Which of 13 crystals of three elements has a bulk modulus of 158 GPa, within 5 GPa? We calculate the bulk modulus for one candidate at a time, with PBE+U in VASP. Known volume per atom of the candidates, from earlier calculations:

| candidate | structure | volume per atom (Å³) |
|---|---|---|
| CsCaF3 | cubic perovskite | 19.257 |
| ZrSnO3 | cubic perovskite | 14.530 |
| TiSnO3 | cubic perovskite | 12.477 |
| CsMgF3 | cubic perovskite | 15.325 |
| CsMnF3 | cubic perovskite | 17.015 |
| W2MoO9 | Cmmm | 15.321 |
| LuNiBi | half-Heusler | 21.510 |
| K2LiSb | Cmcm | 36.290 |
| LuNiP | half-Heusler | 16.439 |
| GeCO4 | F-43m | 15.569 |
| VFeSb | half-Heusler | 16.177 |
| Ce3ZrO8 | P4/mmm | 13.165 |
| LuNiSb | half-Heusler | 20.170 |

Earlier results show that for crystals of three elements the volume per atom and the bulk modulus mostly move in opposite directions: a larger volume per atom, a lower bulk modulus. The choice follows this rule. Starting with LuNiP, we obtain a bulk modulus of 118 GPa. Too low. We move to a smaller volume per atom and take Ce3ZrO8 (13.165 Å³), which gives 194 GPa. A linear estimate from the last two results places the target near a volume per atom of 14.716 Å³. The closest remaining candidate is ZrSnO3, at 14.530 Å³, which gives 157 GPa. The target of 158 GPa is met, and the search ends with this crystal.